Search over strain along [11-20] under uniaxial stress for a given volume per atom of SiGe (wurtzite)

The runs below seek the strain along [11-20] under uniaxial stress at which SiGe (wurtzite) has a volume per atom of 21.33 Å³, within 0.03 Å³. All of them were carried out with PET-OMAD-S in UPET. The settings available for runs are -2.4, -1.2, 0, +1.2 and +2.4 %, and each run uses exactly one of them.

The first run, at 0 %, gives 21.19 Å³. The result up to here was too low. Given that stretching a crystal usually gives it more volume, the appropriate next setting was +2.4 %, and it gave 21.45 Å³.

A straight line through the last two runs reaches the target at about +1.3 %. The nearest available setting is +1.2 %, and the run there gives 21.32 Å³. The result falls within the tolerance around the target 21.33 Å³, which ended the search after three runs.